## A screen of crystals of space group Cm for a given quasiparticle mass enhancement

We search among 11 crystals of space group Cm for one with a quasiparticle mass enhancement of 1.057. A difference of 0.030 is allowed. Each candidate is calculated in turn with PBEsol+DMFT in w2dynamics. The atomic positions and cells had been relaxed with r2SCAN before these runs. DMFT describes the paramagnet at 600 K.

The table shows the maximum lasting d-shell moment for each candidate. These values come from earlier calculations.

```
candidate   max. lasting moment of a d shell (μB)
Ta3NbC5                                     0.060
Hf2NbVN4                                    0.437
VW3N5                                       0.524
ZrHf4Ti3O4                                  0.098
Zr3Hf4TiO4                                  0.079
AlNiCu3                                     0.245
Ta3NbN5                                     0.041
Zr2V2SeS7                                   0.969
TaV3B4                                      0.074
Ta3NbO5                                     0.062
NbW2CN2                                     0.015
```

We choose the next candidate with a rule from earlier results. For crystals of space group Cm, the quasiparticle mass enhancement is mostly larger when the maximum lasting d-shell moment is larger.

The first candidate is Ta3NbC5. Its quasiparticle mass enhancement comes out as 1.008.

This is too low. So we pick a crystal with a larger maximum lasting d-shell moment: Zr3Hf4TiO4, with 0.079 μB. It gives 1.039.

This crystal meets the target of 1.057. The search ends after two runs.